Which of the crystals of space group P-31m has the wanted elastic constant C13

Among 10 crystals of space group P-31m, I looked for one with an elastic constant C13 of 50.8 GPa, give or take 1.0 GPa. Each candidate was calculated separately with PBEsol in Quantum ESPRESSO 7.5. These are the formation energy values from earlier calculations, one per candidate:

\begin{tabular}{lr}
\hline
candidate & formation energy (eV/atom) \\
\hline
CaTa2O6 & -3.059 \\
SnSb2O6 & -1.393 \\
PbSb2O6 & -1.444 \\
BaSb2O6 & -1.936 \\
Nb6C5N & -0.686 \\
PbAs2O6 & -1.307 \\
NiSb2O6 & -1.172 \\
GeSb2O6 & -1.305 \\
SrSb2O6 & -1.946 \\
Nb2PbO6 & -2.443 \\
\hline
\end{tabular}

What helps here is that, in earlier results for crystals of space group P-31m, a higher formation energy has mostly come with a higher elastic constant C13. So the formation energy can guide which one to check. The first candidate is GeSb2O6, and its elastic constant C13 comes out at 62.5 GPa. Too high. Moving to a lower formation energy, the next candidate is PbSb2O6 (−1.444 eV/atom), which gives 58.9 GPa. Since the result is above the target, I picked a crystal with a lower formation energy, BaSb2O6 with −1.936 eV/atom, and got 50.4 GPa. It's within the tolerance, so this is the one. Total: three runs.